The question here is which share of Ru replaced by Pt brings the volume per atom of PdRuSi (P-62m) to 14.21 Å³, within 0.04 Å³. We answer it with MACE-MPA-0 calculations in MACE. Only 0, 33.3, 66.7 and 100 % are available as settings for the runs.

At 0 %, the first calculation comes out at 14.03 Å³. The opening run sat at one end of the range of settings, and its value was too low. With only one direction left to explore, we move to 33.3 %, which produces 14.19 Å³. That is close enough, and the search ends.